## Searching crystals of space group R-3m for one with the wanted maximum zone-centre phonon frequency without LO shift

The question was which of these 11 crystals of space group R-3m reaches a maximum zone-centre phonon frequency without LO shift of 804.8 cm⁻¹, give or take 30.0 cm⁻¹. I worked through them one by one with PET-OMat-S+D3(BJ) in UPET.

Earlier calculations give the bulk modulus for each candidate, as follows:

| candidate | bulk modulus (GPa) |
|---|---|
| Hf3Si3N8 | 232.0 |
| Y2In3N5 | 165.4 |
| ZrGe5N8 | 201.0 |
| Zn3CdCl8 | 24.3 |
| Ti3Si3N8 | 248.7 |
| MnBi2Te2Se2 | 35.8 |
| ZnSiN2 | 257.7 |
| Zr3Si3N8 | 219.2 |
| BaNb2P2O11 | 80.0 |
| Sb4Te5Se | 35.6 |
| MgPbN2 | 139.0 |

For crystals of space group R-3m, previous results suggest that a higher bulk modulus tends to mean a higher maximum zone-centre phonon frequency without LO shift, and I picked candidates accordingly.

1. The first crystal I calculated was MgPbN2, which gave 489.1 cm⁻¹.
2. Too low. Next I took Hf3Si3N8, whose bulk modulus is higher (232.0 GPa), and got 898.2 cm⁻¹.
3. A straight line through the last two results puts the target at a bulk modulus of about 210.8 GPa. Of the crystals left, Zr3Si3N8 comes nearest (219.2 GPa), and it gave 876.8 cm⁻¹.
4. That was too high. I tried ZrGe5N8 next, with a bulk modulus of 201.0 GPa, which is lower, and found 820.7 cm⁻¹.

So this is the crystal I was looking for, and I stopped after four runs.